Using SevenNet-l3i5 in SevenNet 0.13.0, we calculate the elastic constant C33 of 11 crystals of space group R-3m one after the other until one of them comes within 10.0 GPa of 316.6 GPa.

The candidates and their mean nearest-neighbour distance, as known from earlier calculations, are these:

| candidate | mean nearest-neighbour distance (Å) |
|---|---|
| Mg2InN | 2.4410 |
| Cu3Rh3Sn2 | 2.6651 |
| Mn3Ni3Ge2 | 2.4172 |
| Cs2Pb3Bi | 3.6493 |
| Rh3Si2Se2 | 2.4369 |
| AuPt | 2.8599 |
| Nb8C5 | 2.2047 |
| Al4CoAg | 2.4183 |
| CoNiCu4 | 2.3534 |
| Hf2Cr3CN4 | 2.1472 |
| SrHfP2 | 2.7661 |

In crystals of space group R-3m, as earlier results show, the elastic constant C33 mostly decreases as the mean nearest-neighbour distance becomes larger. This served as our guide in the search.

For Cs2Pb3Bi, the first candidate, the calculated elastic constant C33 is 40.9 GPa. The result is below the target. We therefore pick SrHfP2, whose mean nearest-neighbour distance is smaller at 2.7661 Å, and obtain 124.8 GPa. To bring the value up, we take Nb8C5, which has a smaller mean nearest-neighbour distance (2.2047 Å). This gives 319.4 GPa. This crystal is the one the search was after. Finding it took three runs in total.